For BaTiO3 (cubic perovskite), we look for the shear strain between [001] and [110] at which the band gap comes to 1.554 eV, allowing a deviation of 0.005 eV. Each run uses PBE in CP2K 2026.2. Calculations are available only at the following settings: 0, +1.12, +2.25 and +3.38 %.

Starting at 0 %, the calculation yields 1.647 eV.

Our first choice was an extreme setting, and it produced a value that is too high. Only one side of the range is left to search. Running +2.25 % gives 1.587 eV.

Fitting a straight line to the last two results puts the target at roughly +3.5 %. Running at +3.38 %, the nearest setting, gives 1.554 eV.

We have reached the target of 1.554 eV within the tolerance, so we stop.